Here the question is which of 11 crystals of three elements reaches a band gap of 1.16 eV within 0.10 eV, answered by calculating one candidate at a time with r2SCAN+D3(BJ) in GPAW 26.7.0. All crystal structures were relaxed beforehand with PBE. Below, the candidates are listed together with their mean atomic mass, which is known beforehand.

```
candidate          mean atomic mass (u)
Ga2AgAu (Heusler)                   111
AlGa4P5 (Imm2)                       46
GaCuS2 (I-42d)                       49
As2TeS2 (I4_1md)                     68
Ga3SbAs2 (I-4m2)                     80
Ga3AlN4 (Cm)                         37
ZnSeO4 (Cmcm)                        35
MgZnO2 (P3m1)                        30
AlIn5P6 (P3m1)                       66
SrMgF4 (P4/mmm)                      31
Ga2SbAs (R3m)                        84
```

The choice of candidates was guided by earlier results for crystals of three elements, in which those with a higher mean atomic mass mostly show a smaller band gap.

1. For MgZnO2, the first candidate, the result is 2.22 eV.
2. Too high. A crystal with a higher mean atomic mass is chosen, AlGa4P5 (46 u), and gives 1.93 eV.
3. Next, Ga2SbAs is chosen, since its mean atomic mass of 84 u lies nearest to 88 u, where a straight line through the last two results meets the target. It gives 0.00 eV.
4. The linear estimate based on the last two results is a mean atomic mass of about 61 u. Of the candidates not yet calculated, AlIn5P6 (66 u) lies nearest and yields 1.20 eV.

The search thus ends with this crystal, which meets the target within the tolerance.